### Minimum direct gap of SrSnO3 (cubic perovskite) as a function of biaxial strain in the (111) plane

Calculations in VASP 6.6.1 with AM05 are used here. They should find the biaxial strain in the (111) plane at which SrSnO3 (cubic perovskite) reaches a minimum direct gap of 1.8 eV, within 0.1 eV. Each run must use one of the listed settings. These are -1.5, 0, +1.5 and +3 %.

We start at -1.5 %. The result is 2.3 eV. Because the first run sat at the end of the range and came out too high, only one side can be searched. +1.5 % is tried next. It yields 1.8 eV. The result matches 1.8 eV within the tolerance. We stop here.